I want to know at what thickness of a film with (11-20) faces the ionisation energy of GaAlP2 (P3m1) comes to 5.73 eV, within 0.01 eV, and I determine this from PBEsol calculations run in VASP. My runs are limited to 5.8, 7.7, 9.6 and 11.5 Å.

At 9.6 Å the result is 5.63 eV. The value is below the target. With only one point I cannot tell which way to move, so I ran a second calculation at 7.7 Å, which gives 5.71 eV. The direction was right, but the step was too short. The next run is at 5.8 Å, with 5.73 eV. The result is within tolerance of the target, so no further runs are needed. Total: three runs.